The aim is to identify, among 12 crystals that contain titanium, one with a mean nearest-neighbour distance of 2.936 Å within 0.030 Å, and to this end the candidates are calculated one at a time with PET-OMat-S in UPET 0.3.1. The mean atomic mass of each candidate is already known and is listed in the table below.

```
candidate           mean atomic mass (u)
KLaTi2O6 (I-42m)                   36.97
TiMoSi4 (P2/c)                     42.69
Zr3Ti4N7 (Immm)                    40.23
TiNiWMoGe8 (Pm)                    80.62
La2TiBiO6 (Fm-3m)                  63.07
Ti5Al4Cu (P4/mmm)                  41.08
TiSi2N4 (I-42d)                    22.87
Cs2MgTiBr6 (P-3m1)                 81.74
La2YTi3O9 (P-3m1)                  43.62
Ba2TiRuO6 (P4/mmm)                 51.96
Hf2TiSiO8 (Pm)                     46.74
Ti2Ta2Si3Ge (Pmm2)                 76.81
```

Earlier results for crystals that contain titanium show that those with a higher mean atomic mass mostly have a larger mean nearest-neighbour distance, and this trend guides the choice of candidates. The first crystal calculated is KLaTi2O6, which gives 2.104 Å. This falls short of the target, and the search therefore turns to a crystal with a higher mean atomic mass, namely Cs2MgTiBr6 (81.74 u). Its result is 2.945 Å. With this result, the crystal in question is identified as the one that was sought, after two runs in total.